Maximum zone-centre phonon frequency without LO shift across crystals that contain germanium: a targeted search

Among 10 crystals that contain germanium, one is sought whose maximum zone-centre phonon frequency without LO shift lies within 20.00 cm⁻¹ of 286.84 cm⁻¹. Each candidate is calculated in turn with PET-MAD-S 1.6 in UPET.

The mean nearest-neighbour distance of each candidate is known from earlier calculations and is listed below.

| candidate | structure | mean nearest-neighbour distance (Å) |
|---|---|---|
| Si3Ge | P-4m2 | 2.37 |
| ZrSi3Ge2C2 | P3m1 | 2.12 |
| Ge2SnTe2S | Cm | 2.68 |
| ZnCu2GeS4 | Ama2 | 2.25 |
| YGeSbS4 | I-4m2 | 2.72 |
| Pd2SiGe | P2_1 | 2.49 |
| Ge3SnS4 | Pmmm | 2.72 |
| V2W2Si5Ge3 | Pm | 2.56 |
| Ti2SiGe | C222 | 2.53 |
| Si3Ge2Sn3C4 | P3m1 | 2.13 |

Among crystals that contain germanium, earlier calculations indicate that a larger mean nearest-neighbour distance usually goes with a lower maximum zone-centre phonon frequency without LO shift, and the search is guided accordingly. ZrSi3Ge2C2 is calculated first, giving a maximum zone-centre phonon frequency without LO shift of 838.73 cm⁻¹. Since the value lies above the target, Ge2SnTe2S is chosen for its larger mean nearest-neighbour distance of 2.68 Å. Its result is 223.35 cm⁻¹. The last two results, taken on a straight line, point to a mean nearest-neighbour distance of about 2.62 Å. The next candidate is therefore V2W2Si5Ge3 (2.56 Å), giving 404.93 cm⁻¹. No crystal was found to meet the target of 286.84 cm⁻¹. According to the rule governing the search and the values obtained so far, the required mean nearest-neighbour distance lies between 2.56 Å and 2.68 Å, and none of the untried candidates lies within that span. Closest recorded value: 223.35 cm⁻¹, for Ge2SnTe2S.